# Finding the right share of Zn replaced by Cd for a chosen lattice parameter c in ZnO (wurtzite)

We want the share of Zn replaced by Cd at which ZnO (wurtzite) has a lattice parameter c of 5.21 Å, to within 0.02 Å, and we find it with r2SCAN calculations in VASP. Results can be obtained for 0, 33.3, 50, 83.3 and 100 % and nothing in between.

The first run, at 100 %, gives 5.66 Å. The opening run sat at one end of the range of settings, and its value was too high. With only one direction left to explore, we move to 50 %, which produces 5.45 Å.

The value is heading toward the target but falls short, so we push on to 0 %, which gives 5.22 Å. This meets the target of 5.21 Å within the tolerance, so no further runs are needed. In all, the search took three runs.